At what biaxial strain in the (100) plane does the volume per atom of ZrHfTi2Si8 (Pm) reach 15.42 Å³, to within 0.03 Å³? We answer this with calculations using PBEsol in VASP. Calculations can only be run at the following settings: -1.6, -0.8, 0, +0.8 and +1.6 %.

The first run, at 0 %, gives 15.07 Å³. Our value is too low. It is known that stretching a crystal usually gives it more volume, so the search continues with +0.8 %. This gives 15.23 Å³.

A linear estimate from the last two runs puts the target at about +1.75 %. The nearest setting we can use is +1.6 %, giving 15.40 Å³. This is within the tolerance, so the search stops here.